Using PBEsol+D3 in GPAW 26.7.0, I searched for the strain along [010] under uniaxial stress at which Al2Ga2AsP3 (Amm2) has a uniaxial stress of -1.49 GPa, within 0.30 GPa. Calculations are possible at -2.4, -1.2, +1.2 and +2.4 % only, and at no other setting.

I started at +1.2 %, which gives 1.43 GPa.

The current value is too high. From physics, more stretching needs more tensile stress. The next setting is therefore -1.2 %, and there the value is -1.50 GPa. This is within the tolerance, so I ended the search here.